Among 16 crystals of space group P6/mmm that contain boron, we looked for one with a maximum zone-centre phonon frequency without LO shift of 642.95 cm⁻¹, within 10.00 cm⁻¹. The maximum zone-centre phonon frequency without LO shift was calculated with PET-OMat-S in UPET 0.3.1, candidate by candidate. The table shows the volume per atom of the candidates, as found in earlier calculations.

```
candidate    volume per atom (Å³)
YPd4B                       16.19
Ce2Pt3Ru3B4                 13.89
VB2                          7.86
LaLuIr6B4                   13.74
ScFe3B2                     10.59
TaB2                         9.22
ZrAg3B2                     14.68
MgB2                         9.63
YPt4B                       16.38
WB2                          8.92
La2Pt3Ru3B4                 14.20
FeB2                         7.28
TiB2                         8.57
LiPt3B                      14.59
Mg2CrB6                      8.95
Mg2WB6                       9.27
```

We relied on a trend seen in crystals of space group P6/mmm that contain boron. Where the volume per atom was larger, the maximum zone-centre phonon frequency without LO shift was mostly lower. The next candidate was picked on that basis.

1. The search began with VB2, which gave 911.83 cm⁻¹.
2. That was too high. So a crystal with a larger volume per atom came next: ZrAg3B2, with 14.68 Å³. It gave 507.96 cm⁻¹.
3. Below the target. A crystal with a smaller volume per atom was needed. We took ScFe3B2 (10.59 Å³), which gave 648.65 cm⁻¹.

That was within the tolerance, so this crystal was the one sought. No more crystals were tried.